## Reaching a target electron affinity in In2SeS (single layer) by adjusting the strain along the line at right angles to a shortest lattice vector under uniaxial stress

At what strain along the line at right angles to a shortest lattice vector under uniaxial stress does the electron affinity of In2SeS (single layer) come to 4.414 eV, within 0.010 eV? Calculations with PBEsol in the unnamed plane-wave code answer this. The available settings are limited to 0, +1, +2 and +4 %.

The first run, at +4 %, gives 4.607 eV. The value from the first run, made at one end of the range of settings, is too high. The remaining candidates all lie on one side of it. Taking +1 % next, we get 4.455 eV. A straight line through the last two runs reaches the target at about +0.2 %. The nearest setting available is 0 %, which gives 4.413 eV. The result falls within the tolerance, so the search is finished after three runs.